The task is to find which of 13 crystals that contain lanthanum has a volume per atom of 12.938 Å³, within 0.700 Å³. The volume per atom is calculated for one candidate at a time with PBEsol in VASP 6.6.1.

Each candidate's mean atomic mass is known in advance. The values are:

| candidate | mean atomic mass (u) |
|---|---|
| La4PdO8 (Cmmm) | 60.8 |
| LaY3Al4O12 (Im-3m) | 35.3 |
| Ba2LaAg5O6 (C2/m) | 74.9 |
| LaPdRuSn2 (I-4m2) | 116.8 |
| La2InNi2 (P4/mbm) | 102.0 |
| BaLaSi4 (P2/m) | 64.8 |
| La2PtSi6 (Amm2) | 71.3 |
| LaSi2 (P4_132) | 65.0 |
| LaY2Sc3O9 (Cm) | 39.7 |
| La2CoPdSi4 (Amm2) | 69.4 |
| LaY2ScO6 (Cm) | 45.8 |
| La3PbTe4 (Pm-3m) | 141.8 |
| La4Te3S (Pm-3m) | 121.3 |

For crystals that contain lanthanum, earlier results suggest that the volume per atom is mostly larger when the mean atomic mass is higher. The choice of candidates follows this trend.

1. The first candidate is La3PbTe4, and its volume per atom comes out as 33.147 Å³.
2. The target lies below this result, so the search continues with LaY2ScO6, which has a lower mean atomic mass of 45.8 u. It yields 13.395 Å³.

That settles it after two runs: this crystal is the one we were looking for.